Task: find the pressure at which the lattice parameter a of LiAgSn2 (P-3m1) reaches 4.4345 Å, within 0.0040 Å. Calculations with PBE in VASP answer this. At 0, 0.5, 1 and 2 GPa a run is possible, and at no other setting.

A first calculation at 1 GPa returns 4.4078 Å. Because pressure usually shortens the lattice parameters, a value that is too low calls for a move toward 0.5 GPa. There the result is 4.4263 Å. The last step went the right way but not far enough. Next comes 0 GPa, further on. It gives 4.4478 Å. Between 0 GPa and 0.5 GPa, two neighbouring settings, the result passes 4.4345 Å. Neither is close enough. 0.5 GPa is nearest, with 4.4263 Å. By a straight line, the target would be reached at about 0.31 GPa.